For Zr2CN (R-3m), the aim is to find the share of Zr replaced by Hf at which the lattice parameter a becomes 3.2800 Å, within 0.0006 Å. This was done with PBE, using VASP. Keep in mind that we can run it at 0, 7.14, 12.5 and 25 %, and at no other setting.

I started at 12.5 %, which gave 3.2868 Å. This is above the target, but a single run doesn't show which way to move. A second run at 0 % gave 3.2915 Å. A linear estimate from the last two runs gives about 30.6 %. The next run was therefore at 25 %, the nearest available setting, with a result of 3.2804 Å. This result is close enough to 3.2800 Å, so no further runs are needed. The search took three runs in total.

The table below lists every run from the steps above, in the order they were done.

```
share replaced (%)   a (Å)
12.5                3.2868
0                   3.2915
25                  3.2804
```